The task is to find the shear strain between [100] and [010] at which BaS2 (C2/c) has a maximum zone-centre phonon frequency without LO shift of 452.5 cm⁻¹, within 0.5 cm⁻¹, using PBE calculations in VASP. The calculations can only be run at a fixed set of settings: 0, +2.25, +4.5 and +6.75 %.

To begin with, a calculation at 0 % yields 451.3 cm⁻¹.

With the first run at a limit of the range and its value too low, the remaining candidates all lie on one side. Trying +2.25 % next gives 453.9 cm⁻¹.

No available setting hits the target. Between the neighbouring settings 0 % and +2.25 %, the results bracket 452.5 cm⁻¹ without either being close enough. Of the pair, 0 % comes nearest, at 451.3 cm⁻¹. Drawing a straight line between the two results suggests the target would be met at about +1.0 %.